Using VASP with r2SCAN, we search for the biaxial strain in the (001) plane at which LiInO (P4/mmm) has a density of 5.829 g/cm³, to within 0.010 g/cm³. Runs can be done at -2.25, -1.5, -0.75 and 0 %, but not at any setting in between or beyond.

The first run, at -1.5 %, gives 5.907 g/cm³.

So far the value is too high. Since stretching a crystal usually lowers its density, the next setting to try is -0.75 %, which gives 5.827 g/cm³.

With 5.827 g/cm³ at -0.75 %, the target of 5.829 g/cm³ is met after two runs.